# Search among crystals that contain lead for a given volume per atom

Among 12 crystals that contain lead, one with a volume per atom of 27.05 Å³, within 1.00 Å³, is to be found. Candidates are calculated one at a time with PET-MAD-S 1.6 in UPET.

The candidates, with their known mean atomic mass:

```
candidate     structure  mean atomic mass (u)
GePb2C               Cm                124.76
LaSnPb2          P4/mmm                168.00
LiPb            WC type                107.07
SnPb4S5          I4/mmm                110.78
Zr2SiPbO8         I-4m2                 45.48
HgPbBi2            P3m1                206.44
Cs2CdPbI6         Fm-3m                134.68
CaZr3Pb2O9         P4mm                 58.14
SnPbSb2           P-6m2                142.36
Mg2PbP2           P-4m2                 63.55
Ge2PbTe3          P-3m1                122.54
Sn2Pb2TeSeS2         Pm                115.31
```

Previous results for crystals that contain lead indicate that a higher mean atomic mass mostly comes with a larger volume per atom. Candidates were chosen with this in mind.

For CaZr3Pb2O9, taken first, the volume per atom is 14.45 Å³.

The value lies below the target. A higher mean atomic mass is therefore sought, and Sn2Pb2TeSeS2, at 115.31 u, gives 29.46 Å³.

The last two results, joined by a straight line, point to a mean atomic mass of about 106.13 u. Nearest among those left is LiPb (107.07 u), which gives 23.29 Å³.

Below target, so the next candidate has a higher mean atomic mass: SnPb4S5 at 110.78 u, giving 26.39 Å³.

This crystal is the one sought, and the search ends.